## Setting the pressure for a target mean nearest-neighbour distance in GeSb2Te2Se2 (I-4m2)

Which pressure brings the mean nearest-neighbour distance of GeSb2Te2Se2 (I-4m2) to 2.764 Å, give or take 0.003 Å? Runs with LDA in VASP 6.6.1 settle it. The available runs cover 0, 1, 2 and 4 GPa and nothing in between.

The search opens at 0 GPa, where the result is 2.827 Å. The value so far is too high. Since pressure usually brings the atoms closer together, the next setting to try is 2 GPa, which gives 2.792 Å. Treating the change between the last two runs as linear, we expect the target near 3.6 GPa. The run at 4 GPa, the nearest available, gives 2.763 Å. This result falls inside the tolerance, and the search stops here.